Searching crystals that contain gallium for a chosen band gap

Among 10 crystals that contain gallium, we search for one whose band gap equals 0.73 eV to within 0.04 eV. Each candidate is calculated in turn with rev-vdW-DF2 in VASP 6.6.1. All calculations start from crystal structures that were first relaxed with PBE+D3(BJ).

Each candidate's mean atomic mass, known beforehand, appears in the table below.

| candidate | mean atomic mass (u) |
|---|---|
| AlGa2In9Se12 (P31m) | 89.48 |
| Ga3InSe4 (P3m1) | 79.98 |
| Ga3InS4 (P3m1) | 56.53 |
| Ba2GaAuH8 (P4mm) | 45.78 |
| GaIn3S4 (Cm) | 67.80 |
| Ba2GaAuBr8 (P4mm) | 98.38 |
| GaS (P6_3/mmc) | 50.89 |
| GaSe (P6_3/mmc) | 74.35 |
| TaGaAs2Br2 (Pm) | 93.39 |
| GaTlTeSe (R3m) | 120.17 |

Among crystals that contain gallium, a higher mean atomic mass has mostly gone together with a smaller band gap in earlier results, and the search makes use of this.

1. Starting with GaS, we obtain a band gap of 1.48 eV.
2. This is too high, so a crystal with a higher mean atomic mass is chosen next: AlGa2In9Se12, with a mean atomic mass of 89.48 u. It gives 0.36 eV.
3. The last two results, joined by a straight line, point to a mean atomic mass of about 76.73 u. We take GaSe, whose mean atomic mass of 74.35 u is closest, and obtain 0.72 eV.

That crystal meets the target within the tolerance, so the search concludes here, having taken three runs.